**Finding the share of Al replaced by Ga at which AlN (wurtzite) reaches a target longitudinal speed of sound**

The goal is a longitudinal speed of sound of 8.440 km/s for AlN (wurtzite), within 0.200 km/s, by adjusting the share of Al replaced by Ga. The runs below were done with PBEsol in VASP. Only the following settings can be run: 0, 25, 50, 75 and 100 %.

The first run, at 75 %, gives 7.894 km/s. Too low so far. To see which way the value moves, a second run at 25 % is needed, and it gives 9.390 km/s.

Drawing a straight line through the last two points puts the target near 57 %. I used 50 %, the closest available setting, and got 8.545 km/s. That is within the tolerance, so 50 % is the answer, with a value of 8.545 km/s. The search took three runs.